A numerical search through crystals that contain germanium for a wanted entropy at 298 K

The question is which of 15 crystals that contain germanium has an entropy at 298 K of 15.59 J/(K·mol of atoms), within 0.90 J/(K·mol of atoms). I calculate the entropy at 298 K for one candidate at a time with PET-OMAD-S in UPET. Known values of the volume per atom, from earlier calculations, for each candidate:

```
candidate	volume per atom (Å³)
ZrGeO4 (I4_1/a)	10.388
Si3Ge (P-4m2)	20.596
Hf4Si3GeS4 (I-42m)	16.377
NiSiGe (half-Heusler)	14.099
SiGe2Pb (P-4m2)	25.930
CaScGeH (P-6m2)	18.738
Ge3PbO8 (Immm)	10.584
Mo3Ge (Pm-3n)	14.755
GeO2 (I4_1/amd)	10.487
LiTlGe (half-Heusler)	22.024
SrAlGeH (P3m1)	18.722
Si3GeO8 (Cmmm)	8.237
V3Ge (Pm-3n)	12.998
Ca3GeN (Pm-3m)	21.472
TiPtGe (half-Heusler)	17.267
```

Guide for the search: among crystals that contain germanium, earlier results show that a larger volume per atom mostly comes with a higher entropy at 298 K. For the first candidate, Si3GeO8, the result is 9.70 J/(K·mol of atoms). Since the result falls short of the target, I choose Ge3PbO8, with a larger volume per atom of 10.584 Å³. It yields 17.87 J/(K·mol of atoms). From a straight line through the previous two points, I expect the target at a volume per atom of roughly 9.929 Å³. I calculate ZrGeO4 (10.388 Å³), the nearest one left, and obtain 16.20 J/(K·mol of atoms). That matches the target of 15.59 J/(K·mol of atoms) within the tolerance, and I stop after three runs.